Which biaxial strain in the (0001) plane gives ZrN (NiAs type) the wanted volume per atom

The target is a volume per atom of 11.1 Å³ for ZrN (NiAs type), with a tolerance of 0.1 Å³. The setting varied is biaxial strain in the (0001) plane. Each run is a WC calculation in SIESTA 5.4.2. The choice of setting is limited to -4.5, -3, -1.5 and 0 %.

At 0 %, the first result is 11.9 Å³.

The value so far is too high. It is known that stretching a crystal usually gives it more volume. The next setting is therefore −3 %. It gives 11.4 Å³.

The last two points, joined by a straight line, meet the target at about −4.8 %. The closest setting on offer is −4.5 %. There the value is 11.2 Å³.

That is within the allowed distance from 11.1 Å³. The search is complete.

The table below lists every run in chronological order.

\begin{tabular}{lr}
\hline
strain (\%) & volume per atom (Å³) \\
\hline
0 & 11.9 \\
-3 & 11.4 \\
-4.5 & 11.2 \\
\hline
\end{tabular}